The target is a volume per atom of 12.90 Å³, with a tolerance of 0.10 Å³, and the candidates are 10 crystals that contain copper. Their volume per atom is calculated individually with PBEsol in VASP. Known values of the mean atomic mass for the candidates are as follows.

| candidate | mean atomic mass (u) |
|---|---|
| TiCu7 (P-6m2) | 61.6 |
| Cu4Ag2AuSn (P3m1) | 98.2 |
| AlGaCu2O4 (P-31m) | 36.0 |
| Al2InCu3O6 (C2/m) | 38.0 |
| TiNiCuW (P4mm) | 88.5 |
| Cu6AuPd (Fm-3m) | 85.6 |
| VCuO2 (P6_3/mmc) | 36.6 |
| CuPt (NiAs type) | 129.3 |
| Al2CuO4 (spinel) | 25.9 |
| CoNi2Cu (F-43m) | 60.0 |

Earlier results for crystals that contain copper show that those with a higher mean atomic mass mostly have a larger volume per atom. This guides the choice of the next candidate.

For CoNi2Cu, the first candidate, the calculation gives 10.69 Å³. Being below the target, the result points to a crystal with a higher mean atomic mass. For Cu4Ag2AuSn, with 98.2 u, the calculation gives 15.31 Å³. A straight line through the last two results places the target at a mean atomic mass of about 78.3 u. Of the remaining candidates, Cu6AuPd comes nearest (85.6 u), and it gives 12.51 Å³. The last two results, connected by a straight line, point to a mean atomic mass of about 87.4 u. The next candidate is therefore TiNiCuW, whose mean atomic mass of 88.5 u is closest. Its result is 13.26 Å³. The search ends without a match. Judging by the results so far and by the rule that guided the search, the wanted crystal should have a mean atomic mass between 85.6 u and 88.5 u, yet none of the untried candidates falls in that interval. The closest result was that of TiNiCuW, at 13.26 Å³.